**Matching a set volume per atom for LaB6 (Pm-3m) by varying the strain along [001] under uniaxial stress**

The volume per atom of LaB6 (Pm-3m) is calculated at several values of strain along [001] under uniaxial stress with SCAN in VASP, until it reaches 10.30 Å³ to within 0.01 Å³. Calculations are available only at -1.5, -0.75, 0, +0.75 and +1.5 %.

The search begins at 0 %, which gives 10.16 Å³.

At this stage the result is too low. It is known that stretching a crystal usually gives it more volume, so the search moved to +1.5 %, which gave 10.30 Å³. As this is within the tolerance around the target, the search ends.